# Strain along [001] under uniaxial stress and the band gap of SrTi2PbO6 (Imm2)

The aim was to find the strain along [001] under uniaxial stress at which the band gap of SrTi2PbO6 (Imm2) reached 2.270 eV, within 0.010 eV. Each run was a PBE calculation in VASP 6.6.1. No runs were possible at settings other than -1.5, 0, +1.5 and +3 %.

The search began at 0 %, which gave 2.366 eV. The value was above the target. With only one run the direction was unknown, so a second run followed at +3 %, giving 2.503 eV. A linear estimate from the last two runs put the target at about -2.1 %, so the next run was at -1.5 %, the closest setting available. It gave 2.270 eV. This met the target within the tolerance. In all, three runs were made.